# Locating the biaxial strain in the (010) plane at which BaZrS3 (Pnma) reached the desired mean nearest-neighbour distance

For BaZrS3 (Pnma), the aim was to find the biaxial strain in the (010) plane at which the mean nearest-neighbour distance came to 2.617 Å, to within 0.003 Å. This was done by calculations with PBEsol, using VASP 6.6.1. No settings other than -3, -1.5, 0, +1.5 and +3 % could be used for the runs.

Starting at 0 %, the calculation gave 2.648 Å.

The current result was too high. As stretching a crystal usually moves its atoms apart, the setting was moved to -1.5 %, where the value came out at 2.633 Å.

The last two runs, joined by a straight line, pointed to about -3.1 %. The next run was therefore made at -3 %, the nearest setting available, and gave 2.619 Å.

The result was therefore close enough to the target of 2.617 Å, and no further runs were made.